Sought among 11 crystals of space group C2/m: a minimum direct gap of 1.70 eV, within 0.10 eV. Candidates are calculated one at a time with LDA in FLEUR MaX-R8.1. Crystal structures relaxed with PBEsol before these calculations. Already known mean atomic mass per candidate:

| candidate | mean atomic mass (u) |
|---|---|
| Mg3ZnO4 | 25.3 |
| Bi4PBrO4 | 101.1 |
| Li2CdSiO4 | 27.3 |
| ZrHf2GeO8 | 54.1 |
| Hf2GeSnO8 | 56.4 |
| Bi4PIO4 | 105.8 |
| ZrHf4O10 | 64.3 |
| YSc2Al3N6 | 28.7 |
| AlInCu2O4 | 41.6 |
| Mg3ZnS4 | 33.3 |
| Mg3ZnSe4 | 56.8 |

Earlier results for crystals of space group C2/m show that a higher mean atomic mass mostly goes with a smaller minimum direct gap. This guides the choice of candidates.

1. First candidate: Mg3ZnSe4, 0.98 eV.
2. Below the target, so a lower mean atomic mass is tried next. AlInCu2O4, at 41.6 u, gives 1.22 eV.
3. Since the result falls short, the next pick has a lower mean atomic mass: YSc2Al3N6 at 28.7 u, yielding 1.69 eV.

Match found after three runs: this crystal meets 1.70 eV within tolerance.